Goal: a volume per atom of 14.78 Å³ for Pd (fcc), within 0.02 Å³, by varying the share of Pd replaced by Pt. All runs use PET-OMAD-S in UPET 0.3.1. Each run must use one of the following settings: 0, 25, 50, 75 and 100 %.

The first run, at 100 %, gives 15.00 Å³. The value from the first run, made at an end of the range, is too high. The settings left all lie on one side. The next run uses 75 % and yields 14.83 Å³. Not far enough yet. The run at 25 %, further in the same direction, gives 14.61 Å³. The target is bracketed by 25 % and 75 %. A run at 50 %, in between, gives 14.71 Å³. Neither of the neighbouring settings 50 % and 75 % gives a result within the tolerance, although 14.78 Å³ lies between their results. The nearer result is that of 75 %, 14.83 Å³. The target would be reached at about 65 % on a straight line between them.